At which biaxial strain in the (001) plane does the minimum direct gap of Li4BrCl3 (C2/m) reach 5.437 eV, within 0.010 eV? We answer this with a series of PBEsol+D3(BJ) calculations in GPAW. Before these calculations, the structures had been relaxed with PBEsol. Because the runs could be performed only at -1.5, 0, +1.5 and +3 %, the search for the wanted value is restricted to these settings.

The search opens with a run at 0 %, which gives 5.506 eV.

The result lies above the target, and with only one run the direction is unknown, so a second run follows at +3 %, giving 5.345 eV.

Drawing a straight line through the last two results places the target near +1.3 %. The run at +1.5 %, the nearest possible setting, gives 5.432 eV.

The result falls within the tolerance, which ends the search after three runs.